Which of 14 crystals of three elements has a band gap of 3.4 eV, within 0.2 eV? The band gap is calculated with PBE in VASP 6.6.1, one candidate at a time. The formation energy of each candidate, known from earlier calculations, is listed below.

```
candidate	structure	formation energy (eV/atom)
Fe3NiPt	P2/m	-0.05
Zn2Hg3Te5	Imm2	-0.27
ZrWB4	P-6m2	-0.49
Sc2Ge2Te5	Cm	-0.68
Na2ZnSe2	P2_1/c	-0.94
GeSiO3	cubic perovskite	-1.69
YIn3N4	R-3m	-0.21
La3YO6	Cm	-3.45
AlCu2Ag2	Immm	0.01
GeSn4C3	P-43m	0.79
Si3GeO8	Pmm2	-2.34
ZrHf3O8	P-1	-3.49
Cs2PbF6	Fm-3m	-2.42
Al6As5P	P31m	-0.51
```

Since earlier results for crystals of three elements mostly pair a higher formation energy with a smaller band gap, the candidates are chosen accordingly. We start with YIn3N4, which gives 0.5 eV. Below the target, the search moves to a lower formation energy and takes Cs2PbF6 (-2.42 eV/atom). This gives 3.7 eV. A linear estimate from the last two results places the target near a formation energy of -2.21 eV/atom. The closest remaining candidate is Si3GeO8, at -2.34 eV/atom, with 3.5 eV. With a result inside the tolerance, this is the crystal sought, found after three runs.